At what pressure does the lattice parameter a of Sn (diamond) come to 6.460 Å, within 0.010 Å? To answer this, we ran calculations with PBE in Quantum ESPRESSO at a sequence of settings. The calculations could only be carried out at 0, 2, 4 and 6 GPa, so the answer has to be read from these settings.

The search opened with a run at 2 GPa, which gave 6.546 Å. Since pressure usually shortens the lattice parameters, and the value found so far was too high, the search shifted to 4 GPa, where the result was 6.459 Å. The result matches the target of 6.460 Å within the tolerance, and with two runs made the search was finished.